### Locating a desired band gap among crystals of four elements

We screened 10 crystals of four elements for a band gap of 0.49 eV, within 0.10 eV, by calculating one candidate at a time with RPBE in Quantum ESPRESSO. The geometries were taken from an earlier relaxation with r2SCAN. The mean atomic mass, already known for every candidate, is listed in the following table.

| candidate | mean atomic mass (u) |
|---|---|
| MnCu2GeS4 (Pmn2_1) | 47.9 |
| Ga2In4Sb3As3 (C2) | 99.1 |
| HfTi2TaSi4 (Pmmm) | 70.9 |
| Ba2TiSnO6 (P4/mmm) | 53.7 |
| KLiNb2O6 (R3) | 32.8 |
| ZrNb2MoN4 (Cm) | 53.6 |
| ScAl2InAs4 (P4/mmm) | 64.2 |
| Hf2SnPbO6 (Amm2) | 77.9 |
| Sr2CaMoO6 (Fm-3m) | 40.7 |
| Ga3In2SbAs4 (Cm) | 86.0 |

Earlier results for crystals of four elements showed that those with a higher mean atomic mass mostly had a smaller band gap. This trend guided the choice of candidates. The first candidate was ZrNb2MoN4, with a calculated band gap of 0.00 eV. The value lay below the target, and the search moved to a lower mean atomic mass. The candidate MnCu2GeS4, with a mean atomic mass of 47.9 u, gave 0.43 eV. This value fell within the tolerance, so the crystal was accepted and the search was concluded.